This entry records a search for the biaxial strain in the (0001) plane at which K3Sb (P6_3/mmc) has a maximum zone-centre phonon frequency without LO shift of 120 cm⁻¹, to within 1 cm⁻¹. All runs use SevenNet-l3i5 in SevenNet 0.13.0. No settings other than -1, 0, +1 and +2 % could be computed in this series.

The series began at 0 %, with a result of 123 cm⁻¹. The value exceeds the target, and one run alone does not indicate the direction. A second run at +1 % gave 120 cm⁻¹. This result falls within the accepted tolerance around the target of 120 cm⁻¹. No further setting was tested.